Using PBEsol in VASP 6.6.1, we calculate the formation energy of 9 crystals that contain gallium one at a time until one reaches -0.599 eV/atom, within 0.020 eV/atom.

Each candidate's volume per atom is known from earlier calculations. These values are shown below.

| candidate | structure | volume per atom (Å³) |
|---|---|---|
| Ta3Nb3Ga2 | Pmm2 | 16.83 |
| Ga6CuPt | P-6m2 | 16.68 |
| ScGa2N3 | Immm | 10.09 |
| YGaIn2N4 | I-4 | 14.90 |
| Ga5InAs5P | P3m1 | 23.16 |
| Sc2GaIn3N6 | C2/m | 11.62 |
| Al2GaNi2 | P3m1 | 13.43 |
| Ga4SbAs3 | Cm | 24.11 |
| Al6GaSb2As5 | R3m | 24.64 |

Within crystals that contain gallium, earlier results link a larger volume per atom to a higher formation energy in most cases, which offers a guide for the search.

The search starts with Ga4SbAs3, whose formation energy is found to be -0.243 eV/atom.

Being above the target, this result leads us to YGaIn2N4, which has a smaller volume per atom of 14.90 Å³. The calculation returns -0.506 eV/atom.

Drawing a straight line through the two most recent results, the target corresponds to a volume per atom of roughly 11.64 Å³. Of the candidates left, Sc2GaIn3N6 (11.62 Å³) is nearest, and its result is -0.607 eV/atom.

This crystal is therefore the one being looked for, and the search stops.